Find which of 11 crystals of space group P6_3/m has a Young's modulus within 3.0 GPa of 86.5 GPa. Each candidate is calculated in turn, using PET-OMat-S in UPET 0.3.1. The following table lists the formation energy for each candidate, taken from earlier calculations.

```
candidate  formation energy (eV/atom)
Sr3AlN3                         −0.85
Sn3As4                           0.14
Si3N4                           −1.16
TlFe3Se3                        −0.30
Si3Sb4                           0.39
Si3As4                           0.21
Ge3Sb4                           0.25
Sr3GaN3                         −0.68
Si3P4                            0.07
Sn3P4                            0.23
TlFe3S3                         −0.37
```

In earlier results for crystals of space group P6_3/m, the formation energy and Young's modulus mostly move in opposite directions, a higher formation energy going with a lower Young's modulus. This shapes the choice. The first candidate is Ge3Sb4. Its Young's modulus comes out at 23.2 GPa. The value is too low. Moving to a lower formation energy, TlFe3S3 (−0.37 eV/atom) gives 21.0 GPa. For TlFe3S3 the value moved the wrong way, so the formation energy is clearly not the only factor. The search carries on. Since the value falls short of the target, we choose a lower formation energy: Sr3AlN3 (−0.85 eV/atom), which gives 85.0 GPa. We have found the crystal matching 86.5 GPa, after three runs.